The question is which pressure brings the volume per atom of Au2Bi (P6_3/mmc) to 21.577 Å³, within 0.020 Å³. Calculations with PBE+D3 in CP2K answer it. The available settings are 0, 0.5, 1 and 1.5 GPa. No others can be run.

The first run, at 0 GPa, gives 21.922 Å³.

So far the result is too high. Since pressure lowers the volume per atom, the next setting is 0.5 GPa. It gave 21.808 Å³.

A straight line through the last two results points to roughly 1.51 GPa. The next run uses 1.5 GPa, the nearest setting. It yields 21.588 Å³.

This is close enough to 21.577 Å³. The search is complete.

The table lists every run described above, in the order made.

| pressure (GPa) | volume per atom (Å³) |
|---|---|
| 0 | 21.922 |
| 0.5 | 21.808 |
| 1.5 | 21.588 |